We want the biaxial strain in the (10-10) plane at which YScInN3 (P3m1) has a minimum optical phonon frequency of 89.7 cm⁻¹, within 0.9 cm⁻¹. To find it, runs are made with PBEsol in VASP. The choice of settings is limited to -1.6, -0.8, 0, +0.8 and +1.6 %, and no further values can be calculated.

The search starts at 0 %. The result there is 104.7 cm⁻¹. That is too high, and one run does not show which way to go, so a second run is made at -0.8 %. It gives 106.2 cm⁻¹. The last step led away from the target, so we change direction and run at +0.8 %. The result is 97.4 cm⁻¹. A linear estimate from the last two runs puts the target at roughly +2.20 %. We therefore run at +1.6 %, the closest available setting, and obtain 89.5 cm⁻¹. That is close enough to the target to count, and the search ends here.